The question was which of these 9 crystals that contain sulfur has an onset of strong absorption of 1.721 eV, give or take 0.050 eV. I ran the candidates one by one with r2SCAN+rVV10 in VASP. Below is what earlier calculations give for the band gap of each candidate.

| candidate | band gap (eV) |
|---|---|
| PdGeS3 (C2/m) | 1.32 |
| Ga2TeS2 (I4_1md) | 2.42 |
| ZrS2 (CdI2 type) | 1.17 |
| AlGaTeS2 (Imm2) | 2.33 |
| CaAg2S2 (P-3m1) | 1.24 |
| HfS2 (P6_3/mmc) | 0.41 |
| SnS (Cmcm) | 0.30 |
| PbS (Cmcm) | 1.34 |
| CdS (rock salt) | 0.71 |

Earlier results help here. For crystals that contain sulfur, those with a larger band gap mostly show a higher onset of strong absorption. So the band gap guides the search.

The first candidate was PdGeS3. Its onset of strong absorption came out at 2.154 eV. That is too high, so I picked a crystal with a smaller band gap: CdS, at 0.71 eV. It gave 3.017 eV. CdS went the wrong way, despite the rule of thumb. Band gap clearly isn't the whole story. The search continued. With the result too high, the next pick was SnS, whose band gap was smaller at 0.30 eV. It gave 1.445 eV. A straight line through the two latest results hits the target at a band gap of about 0.37 eV. The best match left is HfS2, at 0.41 eV, and it gave 1.710 eV. That matches 1.721 eV within the tolerance. This is the one. It took four runs.